The question is at which biaxial strain in the (0001) plane the density of Co2Ni2RuSi10 (R-3m) reaches 5.09 g/cm³, within 0.01 g/cm³. We answer it with SevenNet-0 calculations in SevenNet 0.13.0. Keep in mind that the calculations are available at -2, -1, 0, +1 and +2 % and at no other settings.

Run 1 is at 0 % and yields 5.06 g/cm³. The current value is too low, and stretching a crystal usually lowers its density. This points to −1 % as the next setting. The run gives 5.09 g/cm³. This is acceptably close to the target of 5.09 g/cm³, so the search is complete.